The density of GaBSbP (P3m1) as a function of strain along [0001] under uniaxial stress

The question here concerns GaBSbP (P3m1): for what strain along [0001] under uniaxial stress is its density equal to 5.17 g/cm³, within 0.01 g/cm³? I address it with PBEsol, as implemented in Quantum ESPRESSO. The available data are limited to the settings -4.5, -3, -1.5 and 0 %.

I started the search at 0 %, where the value comes out as 5.12 g/cm³. It is known that stretching a crystal usually lowers its density. With the current value too low, this points me towards -3 %, where the result is 5.23 g/cm³.

Drawing a straight line through the two most recent points, I expect the target at about -1.4 %. The nearest setting I can use is -1.5 %, giving 5.17 g/cm³. This meets the target of 5.17 g/cm³: at -1.5 %, the value is 5.17 g/cm³. The search took three runs.